### Screening of crystals of space group P4/mmm by effective electron mass

To find which of 17 crystals of space group P4/mmm has an effective electron mass of 0.215 mₑ within 0.030 mₑ, calculations with PBE in SIESTA were carried out candidate by candidate.

The minimum direct gap of each candidate, as known from earlier calculations, is listed in the following table.

```
candidate,minimum direct gap (eV)
LuYAl2O6,3.6
Lu2ScAlO6,2.7
SrCaSn2O6,1.5
KYSn2O6,1.2
HfAl2GeO6,2.4
NaLiLa2Se4,0.6
LaLuAl2O6,3.7
Ba2Hf3PbO9,3.4
Ba3Zr2HfO9,3.4
BaSrHf2O6,3.9
Rb5ICl4,4.0
BaCaSeO,1.7
KLaHf2S6,0.9
Li5GaTeN2,0.7
LuYSc2O6,2.5
ScH2F,2.2
HfAl2PbO6,3.0
```

The selection was guided by earlier results for crystals of space group P4/mmm, in which a larger minimum direct gap is mostly accompanied by a larger effective electron mass.

1. The calculation for Rb5ICl4, taken first, gave 0.420 mₑ.
2. As the value exceeded the target, HfAl2PbO6, whose minimum direct gap is smaller at 3.0 eV, was calculated next and gave 0.493 mₑ.
3. The result for HfAl2PbO6 moved away from the target, contrary to the rule of thumb, so the minimum direct gap does not alone determine the outcome. The search was continued. A crystal with a smaller minimum direct gap was needed after this high value, and BaCaSeO, at 1.7 eV, was calculated, giving 0.388 mₑ.
4. Too high a result led to the choice of a crystal with a smaller minimum direct gap, namely KLaHf2S6 (0.9 eV), which yielded 0.256 mₑ.
5. A straight line through the last two results indicates a minimum direct gap near 0.7 eV. Among those left, Li5GaTeN2 (0.7 eV) is nearest and gave 0.203 mₑ.

This crystal was therefore identified as the one sought, after five runs.